Which of 13 crystals of four elements has an effective electron mass of 0.63 mₑ, within 0.02 mₑ? The effective electron mass is calculated with PBEsol in Quantum ESPRESSO, one candidate at a time.

The minimum direct gap of every candidate has been calculated before. These values appear in the table.

| candidate | minimum direct gap (eV) |
|---|---|
| Sc3AlB2N6 (Cm) | 2.34 |
| ZrTiGe2O6 (I4mm) | 2.59 |
| Y2AlGa3N6 (Cm) | 1.79 |
| Li2TaSbO6 (R-3) | 3.43 |
| ScGaAsP (R3m) | 1.18 |
| GePbTeSe (R3m) | 0.38 |
| BaAl2B2O7 (R32) | 4.76 |
| Sr3HfTiO7 (I4mm) | 2.12 |
| Zn3CdSeS3 (R3m) | 1.42 |
| Zn4TeSe2S (Pm) | 0.66 |
| SrHf2PbO6 (Amm2) | 3.53 |
| Ba3Y2O5F2 (I4/mmm) | 3.71 |
| AlIn2B3N6 (P31m) | 1.94 |

The choice is guided by earlier results. For crystals of four elements, a larger minimum direct gap mostly means a larger effective electron mass. SrHf2PbO6 is calculated first and gives 0.74 mₑ. The result is above the target, so we pick a crystal with a smaller minimum direct gap. This is Li2TaSbO6, with 3.43 eV. It yields 0.64 mₑ. This crystal meets the target. No further candidates are needed.